How the biaxial strain in the (001) plane controls the minimum direct gap of ZnCd2WN4 (Pc)

Calculations with r2SCAN in GPAW are used to find a biaxial strain in the (001) plane for ZnCd2WN4 (Pc). At that setting, the minimum direct gap should equal 1.906 eV within 0.010 eV. Runs are possible at -1.5, -0.75, 0, +0.75 and +1.5 %, and at no other setting.

A first calculation at +0.75 % yields 1.831 eV. The result lies too low. A single run cannot tell us the direction. A second run at 0 % gives 1.903 eV. The result is close enough to 1.906 eV. The search is complete after two runs.